### Searching among crystals of space group I-4m2 that contain arsenic for a crystal with a chosen transverse speed of sound

Target for this search: a transverse speed of sound of 2.375 km/s, within 0.060 km/s, among 14 crystals of space group I-4m2 that contain arsenic. Candidates are calculated in turn with GFN1-xTB in tblite.

For all candidates the mean atomic mass is known in advance, as the table shows.

```
candidate,mean atomic mass (u)
AlGa4As5,68
Al3Ga4As6P,60
Ga3As2P,65
Ga5As4P,68
Al2GaAs3,58
Al5As2P3,38
Ga2InAs3,80
Ga3AsP2,58
AlGa2As2P,58
Al3AsP2,36
Al2InAsP2,51
AlGa2As3,65
In3AsP2,80
B5SbAs2P2,39
```

For crystals of space group I-4m2 that contain arsenic, earlier results indicate that transverse speed of sound mostly falls where mean atomic mass is higher. The search uses this to pick candidates. Starting with AlGa2As3, the calculation gives 2.481 km/s. Since the result is above the target, AlGa4As5 is chosen next for its higher mean atomic mass of 68 u. Its result is 2.411 km/s. That matches 2.375 km/s closely enough, so the search stops after two runs.